The aim is to find the biaxial strain in the (0001) plane at which Fe3PO7 (R3m) has a volume per atom of 12.44 Å³, within 0.03 Å³. Each run is a PET-OMat-S calculation in UPET 0.3.1. Only the settings -2.4, -1.2, 0, +1.2 and +2.4 % are available for runs.

The search begins at 0 %, which gives 12.14 Å³. The search moves to +1.2 %, because the value is too low and stretching a crystal usually gives it more volume. At +1.2 % the result is 12.30 Å³. A linear estimate from the last two runs puts the target near +2.2 %. The next run is at +2.4 %, the closest setting available, and gives 12.45 Å³. That meets the target of 12.44 Å³. Search complete.

The following table gives all runs in the order in which they were carried out.

```
strain (%)  volume per atom (Å³)
0                          12.14
1.2                        12.30
2.4                        12.45
```